Which of 8 crystals that contain sulfur has an effective electron mass of 0.51 mₑ, within 0.04 mₑ? I calculated the effective electron mass for one candidate at a time, using optB88-vdW in VASP. The crystal structures had been relaxed with PBEsol before these calculations.

Below is the band gap of each candidate, taken from earlier calculations.

| candidate | band gap (eV) |
|---|---|
| VCu3S4 (P-43m) | 1.053 |
| Mg2Cd2SO3 (P4/mmm) | 0.301 |
| LiAgS2 (Pnnm) | 0.435 |
| TaCu3S4 (P-43m) | 1.929 |
| TaCu3S4 (I-42m) | 0.620 |
| NbCu3S4 (P-43m) | 1.683 |
| Ge5Te2Se2S (Cm) | 0.348 |
| YCuSO (R3m) | 1.073 |

For crystals that contain sulfur, earlier results show a larger effective electron mass mostly in those with a larger band gap. The search follows this.

Ge5Te2Se2S comes first. The calculation gives 0.14 mₑ. The result is below the target, so I took TaCu3S4 (I-42m), with a larger band gap of 0.620 eV. It gives 0.49 mₑ. This is the crystal in question. The search is finished after two runs.